Which pressure gives ScInCdO4 (R3m) a mean nearest-neighbour distance of 2.0832 Å, within 0.0020 Å? Runs with r2SCAN in the unnamed plane-wave code settle this. The available settings are 0, 2.5, 5, 7.5 and 10 GPa. Runs cannot be performed anywhere else.

Starting at 0 GPa, the calculation gives 2.1112 Å.

At present the value is too high. It is known that pressure usually brings the atoms closer together, so the search moves to 5 GPa. This gives 2.0875 Å.

Continuing in the same direction, at 10 GPa the result is 2.0671 Å.

The target lies between the results at 5 GPa and 10 GPa, so we try 7.5 GPa, in between. It gives 2.0770 Å.

No setting meets the tolerance. The neighbouring settings 5 GPa and 7.5 GPa give results either side of the target of 2.0832 Å, but neither lies close enough. The nearer is 5 GPa, with 2.0875 Å, and a straight line between the two results reaches 2.0832 Å at about 6.0 GPa.